Among 15 crystals of four elements, the search looks for a formation energy of -0.46 eV/atom, within 0.10 eV/atom. Each candidate is calculated in turn with MACE-MPA-0 in MACE.

The mean nearest-neighbour distance of each candidate, known from earlier calculations:

```
candidate	structure	mean nearest-neighbour distance (Å)
HfTiSn2O8	I-42m	1.9768
Co3PtRuSi10	Imm2	2.3338
BaCaHf2O6	I4mm	2.1760
LiMgPtSn	F-43m	2.8098
Nb6AlSnC2	Fm-3m	2.3138
Sc8Te3SO8	P4/mmm	2.3125
LiPd4Bi2P	P4/mmm	2.5873
MgZn2HgS4	P3m1	2.4104
Mn3Ga2Co6Si	P-3m1	2.4250
YAlGa2As4	Pm	2.4994
Ca8Sb4H2O	I4/mmm	2.6159
TaCuWMo3	R3m	2.6830
Zr3Ta3Mo2Si4	Amm2	2.6332
K2NbCuO4	P-6m2	2.1164
Ca2TiSnO6	R3m	2.0615
```

Earlier results show a pattern for crystals of four elements. Those with a larger mean nearest-neighbour distance mostly also have a higher formation energy, which guides the next pick.

First: Ca2TiSnO6, with a formation energy of -2.74 eV/atom. Too low, so next is YAlGa2As4, with its larger mean nearest-neighbour distance (2.4994 Å). It comes out at -0.47 eV/atom. The match to -0.46 eV/atom identifies this crystal as the one sought. Two runs were made in all.